The aim is to find the pressure at which the lattice parameter c of NdYO3 (P3m1) reaches 5.962 Å, within 0.010 Å. This is determined with PBE calculations in VASP 6.6.1. Runs are available at 0, 2, 4 and 8 GPa and at no intermediate or further settings.

The first run, at 0 GPa, gives 6.013 Å. Because pressure usually shortens the lattice parameters, a value that is too high indicates which side to search. The next setting was 4 GPa, and the result was 5.909 Å. A straight line through the last two runs reaches the target at about 2.0 GPa. The nearest available setting is 2 GPa, which gives 5.959 Å. This is within the tolerance, so the search ends after three runs.